A target shear modulus among crystals of space group Pmmm

Which of 11 crystals of space group Pmmm has a shear modulus of 95 GPa, within 1 GPa? We calculate the shear modulus for one candidate at a time with rigid-ion Morse in LAMMPS. From earlier calculations, the candidates have these mean nearest-neighbour distances:

```
candidate,mean nearest-neighbour distance (Å)
GeSnO4,1.94
TiSnO4,1.98
Si3SnO8,1.82
ZrSiGeSnO8,1.91
SiGeSn6O16,1.94
TiGeO4,1.91
BaSrZrSnO6,2.23
TiSiO4,1.86
ZrGeO4,1.96
BaSrTiSnO6,2.15
BaSrZrTiO6,2.16
```

Among crystals of space group Pmmm, those with a larger mean nearest-neighbour distance mostly have a lower shear modulus, according to earlier results. The search follows this.

Starting with GeSnO4, we obtain 130 GPa. This lies above the target. We move to a larger mean nearest-neighbour distance and pick BaSrZrSnO6 (2.23 Å). It gives 95 GPa. So this crystal is the one. The search took two runs.